# Search among crystals of space group P6_3mc for a prescribed volume per atom

The volume per atom of 10 crystals of space group P6_3mc is computed candidate by candidate at the r2SCAN level in the unnamed code until a value of 21.96 Å³ within 0.70 Å³ is obtained. The following table gives the mean atomic mass of each candidate, which is known in advance.

```
candidate,mean atomic mass (u)
TiMoSiC,46
AlGaInP3,51
H4NF,6
CaCdGeP2,57
SrSnSe3,89
TaCrAlC,68
SrSnO3,51
CuSeCN,42
GeC,42
Zn2CdTe3,104
```

In previous results for crystals of space group P6_3mc, the mean atomic mass and the volume per atom tend to rise together, so a higher mean atomic mass is taken to indicate a larger volume per atom when candidates are selected.

Calculation of the first candidate, H4NF, gives 10.14 Å³.

Since this result is too low, a crystal with a higher mean atomic mass is selected next: AlGaInP3, with 51 u, which gives 22.13 Å³.

This result is within the tolerance, so this crystal was identified as the one sought.